The search covers 11 crystals of space group I-4m2. For each candidate, GPAW calculates the band gap with r2SCAN. The target is 2.857 eV, with a tolerance of 0.100 eV. Before these calculations, the structures had been relaxed with PBE. The mean atomic mass of every candidate is already known and is listed below.

```
candidate,mean atomic mass (u)
YNbSi2O8,30.50
NbSi2BiO8,40.50
TiSnS4,49.14
HfTiSi2O8,34.21
TiSnSe4,80.41
TiSnO4,38.43
Mg2HgTe2Se,97.23
ZrNiPtSi2,80.23
ScSiGe,48.56
HfTiGe2O8,41.63
NbAlSi2O8,25.34
```

In earlier results for crystals of space group I-4m2, the mean atomic mass and the band gap mostly move in opposite directions. Candidates with a higher mean atomic mass are therefore expected to have a smaller band gap. This guides the choice. The search begins with TiSnS4, which gives a band gap of 0.671 eV. The value is too low. YNbSi2O8 is calculated next, because its mean atomic mass of 30.50 u is lower. The result is 3.010 eV. The last two results define a straight line in mean atomic mass. This line meets the target near 31.72 u. HfTiSi2O8 is nearest to that, at 34.21 u, and gives 2.872 eV. This is the crystal the search was looking for. It was found after three runs.